For AlB3PN3 (Imm2), at which pressure does the band gap come to 0.906 eV within 0.010 eV? This is settled by rev-vdW-DF2 calculations in Quantum ESPRESSO. Worth bearing in mind that runs are limited to 0, 1.5, 3, 4.5 and 6 GPa.

Starting at 0 GPa, the result is 1.159 eV. As the opening run used the end-most setting and the result was too high, the search can only go one way from here. 3 GPa gave 0.996 eV. On a straight line through the last two results, the target would lie at about 4.7 GPa. The nearest setting to hand is 4.5 GPa. It gives 0.949 eV. Drawing a straight line through the last two points puts the target near 5.9 GPa. We run the nearest available setting, 6 GPa, and get 0.912 eV. That is within the tolerance of the target, so the search stops here after four runs.